Target for In5Sb4As (R3m): mean nearest-neighbour distance of 2.827 Å, tolerance 0.002 Å. The setting varied is strain along [0001] under uniaxial stress. Calculations use PET-OMat-S in UPET 0.3.1. We can compute at -3, -1.5, 0, +1.5 and +3 %, and at no setting in between.

First run at 0 % gives 2.812 Å. As stretching a crystal usually moves its atoms apart, a value that is too low calls for a step toward +3 %. That run gives 2.827 Å. Close enough to the target of 2.827 Å. Search finished.